Using LAMMPS 22 Jul 2025 and Tersoff, we sought the biaxial strain in the (0001) plane at which the in-plane stress of SiO2 (P3_221) comes to -1.431 GPa, with a tolerance of 0.300 GPa. The calculations are limited to -2.4, -1.2, +1.2 and +2.4 %.

At -2.4 %, the starting value is -2.586 GPa. Because more stretching needs more tensile stress, a result that is too low points to +1.2 %. That run gives 1.260 GPa. A straight line through the last two runs reaches the target near -1.3 %. The nearest available setting, -1.2 %, gives -1.272 GPa. The result is within tolerance, which ends the search after three runs.